In this protocol the pressure is varied until the band gap of K2Te (antifluorite), calculated with G0W0@LDA in ABINIT, matches 3.84 eV within 0.02 eV. Before these calculations, the crystal structures had been relaxed with r2SCAN. The setup permits computations at 0, 1, 2, 3 and 4 GPa, and no further settings are included in the series.

The first run, at 0 GPa, gives 3.55 eV. The extreme setting used in the first run produced a value that was too low, which leaves only one side of the range open. The run with 1 GPa follows and gives 3.71 eV. A linear estimate based on the two latest runs puts the target near 1.8 GPa. Running at 2 GPa, the nearest available setting, we obtain 3.83 eV. This lies within the tolerance around the target of 3.84 eV, so the search ends here after three runs.